Objective: find the strain along the line at right angles to a shortest lattice vector under uniaxial stress at which the mean nearest-neighbour distance of SnAsSe3 (single layer) reaches 2.5013 Å within 0.0010 Å. Each run is a SevenNet-l3i5 calculation in SevenNet. Runs are available only at the following settings: 0, +1.2, +2.4 and +4.8 %.

Starting at +1.2 %, the result is 2.4981 Å. This is below the target. One run does not show in which direction to move, so a second run is made at +2.4 %. It gives 2.4941 Å. From a linear estimate the target lies at about +0.2 %. At 0 %, the nearest available setting, the value is 2.5010 Å. This meets the target within the tolerance, which concludes the search.

Runs, in chronological order:

```
strain (%),mean nearest-neighbour distance (Å)
1.2,2.4981
2.4,2.4941
0,2.5010
```